Finding a crystal with a set Debye temperature among crystals that contain phosphorus

Which of 15 crystals that contain phosphorus has a Debye temperature of 528.20 K, within 20.00 K? Candidates are calculated one at a time, using r2SCAN in GPAW.

Each candidate's mean atomic mass is listed below. No calculation is needed for it.

```
candidate        structure  mean atomic mass (u)
Na3PSe4              I-43m                    52
GaBP2                P-4m2                    36
Al4Cu2AsPSe4          C222                    55
Mg2SiGeP4              I-4                    34
LiZnP         half-Heusler                    34
Ga2AsP               P-4m2                    61
BP                wurtzite                    21
MgGeP2               I-42d                    40
Al4As3P              P-43m                    45
InP               wurtzite                    73
CsZn4AsP2           P4/mmm                    66
In2SbP               P-4m2                    96
Al4AsP3                 Pm                    34
ScNiP         half-Heusler                    45
In3As2P              I-4m2                    88
```

The choice is guided by earlier results for crystals that contain phosphorus. There, a higher mean atomic mass usually means a lower Debye temperature. Candidate one is MgGeP2. Result: 405.05 K. The result falls short of the target. So the search moves to a lower mean atomic mass, picking LiZnP (34 u). The result is 516.06 K. This is the crystal that was looked for. The search took two runs.